# Bulk modulus among crystals with the zinc-blende structure

The question addressed here is which of 8 crystals with the zinc-blende structure has a bulk modulus of 173 GPa, within 1 GPa. The bulk modulus is calculated for one candidate at a time with r2SCAN+D3(BJ) in GPAW. Earlier calculations provide the volume per atom of each candidate, as listed in the following table.

```
candidate  volume per atom (Å³)
CdSe                     28.277
InP                      25.363
BP                       11.549
ZnS                      19.160
CdS                      24.927
ZnSe                     22.246
HgTe                     34.938
HgSe                     29.333
```

Among crystals with the zinc-blende structure, previous calculations indicate that a larger volume per atom generally accompanies a lower bulk modulus. The search is directed accordingly.

The search begins with ZnS, for which the calculation gives 83 GPa. Because this value is below the target, the next calculation concerns BP, whose volume per atom is smaller, at 11.549 Å³. It returns 173 GPa. This crystal thus satisfies the condition of the search, which ends here.